Objective: a band gap of 0.27 eV ± 0.04 eV for In2S3 (corundum), reached by adjusting the pressure. Method: PBEsol, run in the unnamed plane-wave code. Only -2, -1, 0, 0.3, 0.7, 1.5, 3, 5, 7.5 and 10 GPa are available as settings for the runs.

Starting at 0 GPa, the result is 0.45 eV. Since the value is too high and one run does not show the trend, the next run is at -2 GPa. Result: 0.26 eV. This is within tolerance of the target, and the search ends.